## Finding the share of Sc replaced by Pb that gives ScSe (rock salt) a chosen density

The aim here is to find the share of Sc replaced by Pb at which the density of ScSe (rock salt) reaches 6.2 g/cm³, to within 0.2 g/cm³. This was done with calculations using PET-OMAD-S in UPET 0.3.1. It should be said that runs could only be carried out at 0, 25, 50, 75 and 100 %, and no intermediate settings were considered.

The first run, at 100 %, gives 8.4 g/cm³.
The first run used the setting at one end of the available range, and the value it gave was too high. This meant that only the settings on one side of it were left to try, so the next run used 75 %, which gave 7.7 g/cm³.
A linear estimate based on the last two runs gives about 21 %. The nearest available setting is 25 %, and there the result is 6.2 g/cm³.
Since this is within the tolerance, the search stopped at this point, having taken three runs.